To see where the mean nearest-neighbour distance of Si3GeSnC3 (Pmm2) comes to 2.17 Å within 0.02 Å, I varied the share of Si replaced by Pb and calculated each case with MACE-MPA-0 in MACE. Runs are possible only at 0, 33.3, 66.7 and 100 %.

I began with 100 %, which gave 2.33 Å. The value from my first run was too high, and that run had used the last setting available in that direction. That left one side only, so I tried 66.7 % and got 2.16 Å. Close enough to the target, so I stopped here. Interpolating between the runs, exactly 2.17 Å would be reached at about 68.7 %.